## Finding the pressure that gives Sn (diamond) a chosen maximum zone-centre phonon frequency without LO shift

At what pressure does Sn (diamond) reach a maximum zone-centre phonon frequency without LO shift of 193.45 cm⁻¹, to within 1.00 cm⁻¹? Calculations with PBEsol in ABINIT 10.8.3 answer this. The runs are restricted to 0, 2, 4 and 6 GPa. No other settings can be used.

The search begins with a run at 0 GPa, giving 182.84 cm⁻¹. The first run used the setting at one end of the range, and its value came out too low. That leaves only the settings on one side, so 4 GPa is tried next. It gives 203.20 cm⁻¹.

A linear estimate from the last two runs gives about 2.1 GPa. The nearest setting we can use is 2 GPa, and it yields 193.56 cm⁻¹. That is within the tolerance, and the search is complete.